Picking from crystals of four elements by band gap

Candidates are 12 crystals of four elements. Want band gap at 2.032 eV, within 0.200 eV. HSE03 in VASP, one at a time. Geometry came from an earlier relaxation with r2SCAN, not with the method used here. Mean atomic mass for all candidates, known beforehand:

```
candidate            mean atomic mass (u)
Mg2Ge2Te3S3 (Cm)                     67.3
HfInIrRu (F-43m)                    146.7
AlGaAsP (R3m)                        50.7
Hg5TeSe2S2 (I-4m2)                  135.3
ZnCdHgTe3 (Imm2)                    126.9
Y2AlIn3N6 (Cm)                       52.8
Ba2CoWO6 (Fm-3m)                     61.3
AlGa7Sb4As4 (Pm)                     81.4
BaCa3Zr4O12 (P-42m)                  40.7
MgZnSiO4 (Cm)                        26.0
BaTi2PbO6 (Amm2)                     53.6
Sr2ZrSnO6 (I4/m)                     48.1
```

We pick using a trend seen before in crystals of four elements. Those with a higher mean atomic mass mostly have a smaller band gap. The trend is not assumed beyond crystals of four elements.

Began with Sr2ZrSnO6, which gives 5.553 eV. Over target, so higher mean atomic mass next. Candidate Hg5TeSe2S2, mean atomic mass 135.3 u. Result: 0.000 eV. Too low a result points to a lower mean atomic mass, and AlGa7Sb4As4, at 81.4 u, is calculated next, yielding 0.228 eV. Under target, so lower mean atomic mass next. Candidate AlGaAsP, mean atomic mass 50.7 u. Result: 1.933 eV. The crystal we looked for is found. The search ends.